We want the share of Pt replaced by Rh at which Pt (fcc) has a Poisson's ratio of 0.396, with a tolerance of 0.007. Each run is a PBEsol calculation in Quantum ESPRESSO. Only the following settings can be used in a run: 0, 25, 50, 75 and 100 %.

Run 1 is at 50 % and gives 0.313. Too low. A single run does not say which way to change the setting, so the next run is at 25 %. It gives 0.349.

The target is not yet reached, but the direction is correct. The next setting is 0 %, which gives 0.394. No further runs are needed, because this value is within the tolerance. In total, the search took three runs.